## Finding the biaxial strain in the (0001) plane at which Li6In5Cd (P3m1) reaches a set volume per atom

At which biaxial strain in the (0001) plane does the volume per atom of Li6In5Cd (P3m1) reach 19.6 Å³, within 0.1 Å³? I answer this with MACE-MPA-0 calculations in MACE. The available settings are -2.4, -1.6, -0.8 and 0 %. I cannot run the calculation at any other value.

I start at 0 %, which gives 19.9 Å³. The value so far is too high. Since stretching a crystal usually gives it more volume, I moved to -0.8 %, which gave 19.6 Å³. The search is complete after two runs, as the result falls within the tolerance.